Which of the films that contain nitrogen meets a target minimum direct gap

One at a time, 12 films that contain nitrogen are calculated with LDA in CP2K until one reaches a minimum direct gap of 2.64 eV, within 0.08 eV. The mean nearest-neighbour distance of every candidate is known from earlier calculations:

| candidate | crystal structure | film | mean nearest-neighbour distance (Å) |
|---|---|---|---|
| GaN(110) | zinc blende | 11.3 Å | 1.90 |
| Si15P2N18(0001) | – | 7 Å, P at the surface | 1.70 |
| Al5Ga3B2N10(11-20) | – | 8 Å, B at the surface | 1.73 |
| Ge2SnN4(010) | P2_1/m | 6.4 Å | 1.79 |
| AlGaInN3(100) | P2_1 | 9.8 Å | 1.89 |
| GaAlN2(11-20) | P3m1 | 6.3 Å | 1.83 |
| RbC2N3(100) | – | 9 Å, N at the surface | 1.48 |
| Ge3N4(0001) | P6_3/m | 7.7 Å | 1.77 |
| Al2PN(11-20) | P3m1 | 8.7 Å | 1.96 |
| AlGaPN(11-20) | R3m | 5.3 Å | 1.96 |
| Al2GaN3(010) | – | 14 Å, Al at the surface | 1.86 |
| AlB2N3(010) | Cm | 5.3 Å | 1.51 |

The choice draws on earlier results for films that contain nitrogen: there, a larger mean nearest-neighbour distance usually comes with a smaller minimum direct gap. Candidate one is RbC2N3(100), at 4.34 eV. Above the target. Next is Ge3N4(0001), whose mean nearest-neighbour distance is larger at 1.77 Å, giving 0.96 eV. The value falls short of the target, which points to a smaller mean nearest-neighbour distance. AlB2N3(010), with 1.51 Å, gives 2.60 eV. This crystal is the one sought, and the search ends.